Which pressure puts the lattice parameter c of AlIn5P6 (P-4m2) at 17.2633 Å, allowing 0.0200 Å either way? Runs with PBEsol in VASP provide the answer. The calculations could be run only at 0, 1.5, 3 and 6 GPa.

The search begins at 0 GPa, which gives 17.4002 Å. The value stands too high at this point. Because pressure usually shortens the lattice parameters, the right move is clear. The search goes to 3 GPa. There it finds 17.1626 Å. Drawing a straight line through the last two results points to about 1.7 GPa. The closest setting we can use is 1.5 GPa. It gives 17.2766 Å. This result is close enough to the target of 17.2633 Å. The search is over after three runs.

The table below lists every run described above, in the order in which it was made.

```json
[
  {"pressure (GPa)": 0, "c (Å)": 17.4002},
  {"pressure (GPa)": 3, "c (Å)": 17.1626},
  {"pressure (GPa)": 1.5, "c (Å)": 17.2766}
]
```